This problem asks for the pressure that brings the density of TiSiC2 (R3m) to 3.64 g/cm³, within 0.01 g/cm³. Each run is a PBEsol calculation in VASP. Only the settings 0, 3, 6 and 12 GPa are available for the runs.

Starting at 0 GPa, the calculation gives 3.58 g/cm³. The current value is too low. It is known that pressure raises the density, so the search continues with 6 GPa, which yields 3.69 g/cm³. The straight line through the two most recent results meets the target at roughly 3.3 GPa. At 3 GPa, the nearest setting available, the result is 3.64 g/cm³. This is within the tolerance, and the search ends here.